## Searching crystals of four elements for a wanted formation energy

Using Quantum ESPRESSO 7.5 with PBEsol, I went through 15 crystals of four elements one at a time to find one with a formation energy of -1.4921 eV/atom, within 0.1000 eV/atom.

We already have the volume per atom for all candidates from earlier calculations:

| candidate | structure | volume per atom (Å³) |
|---|---|---|
| Zn3HgTe3Se | R3m | 28.15 |
| Ga7Sb2As2P3 | R3m | 23.16 |
| Cr4FeNiS8 | F-43m | 15.80 |
| Ti2VCN2 | Imm2 | 9.17 |
| Mg4TeSe2S | I-42m | 26.78 |
| MgZnW2O6 | R3 | 10.59 |
| Ti4Nb2C3N3 | Pm | 10.01 |
| Na2TaMn3O8 | R-3m | 11.84 |
| BaCaTi2O6 | Pmm2 | 12.22 |
| CaNb2PbO6 | P4mm | 13.00 |
| SrTe2C2N2 | C2/c | 22.95 |
| Ca2Zn2S3O | Pmm2 | 17.50 |
| CdCu2GeTe4 | I-42m | 28.11 |
| Ca2ZrTiO6 | I4/m | 11.97 |
| Al2In5As6P | Imm2 | 26.17 |

The choice leans on earlier results for crystals of four elements, where a larger volume per atom has mostly meant a higher formation energy.

1. I started with Zn3HgTe3Se, which gives a formation energy of -0.3302 eV/atom.
2. Too high. Going to a smaller volume per atom, I picked SrTe2C2N2 (22.95 Å³), which gives -0.0839 eV/atom.
3. Against the rule of thumb, SrTe2C2N2 moved away from the target. Volume per atom is a guide, not the whole story. Being too high, the value calls for a smaller volume per atom. For CaNb2PbO6, with 13.00 Å³, the result is -2.4621 eV/atom.
4. A linear estimate from the two most recent results suggests a volume per atom of approximately 17.06 Å³. The nearest remaining candidate is Ca2Zn2S3O, with 17.50 Å³, which yields -1.4472 eV/atom.

So this crystal is the one, and no further candidates need checking.